The question is at which thickness of a film with (110) faces the electron affinity of PbTe (rock salt) reaches 3.78 eV, within 0.02 eV. I answered it with calculations using r2SCAN in VASP. The crystal structures had been relaxed with PBE before these calculations. The available runs are at 4.6, 9.3, 13.9 and 18.6 Å, and computing at any other setting was not possible.

The first run, at 18.6 Å, gives 3.90 eV.

With the first run at the end of the range already too high, the search could only move one way. Running 9.3 Å gave 3.78 eV. At 9.3 Å, with 3.78 eV, the target of 3.78 eV is met. In total it took two runs.